# Progress on finding a wanted volume per atom among crystals of space group Pnma

We calculate the volume per atom of 8 crystals of space group Pnma one by one with PBEsol in VASP until one reaches 20.7 Å³ within 0.5 Å³.

Each candidate comes with a known mean atomic mass, listed below.

| candidate | mean atomic mass (u) |
|---|---|
| ZnSiO3 | 28.3 |
| CuBiO2 | 76.1 |
| Ca2SiO4 | 24.6 |
| LaCu | 101.2 |
| ZnGeO3 | 37.2 |
| ZrGe | 81.9 |
| ZnSnO3 | 46.4 |
| TiFeO3 | 30.3 |

The search relies on earlier results for crystals of space group Pnma, in which a higher mean atomic mass mostly comes with a larger volume per atom.

1. First we calculate ZnSnO3 and obtain 11.1 Å³.
2. We are below the target and move to a higher mean atomic mass: LaCu, at 101.2 u, yields 23.5 Å³.
3. By linear estimate from the last two results, the target lies near a mean atomic mass of 88.8 u. The closest remaining candidate, ZrGe at 81.9 u, gives 18.4 Å³.

The search ends without a match. The results so far and the rule that guides the search place the wanted crystal at a mean atomic mass between 81.9 u and 101.2 u, but none of the untried candidates falls in that range. The closest result is that of ZrGe, at 18.4 Å³.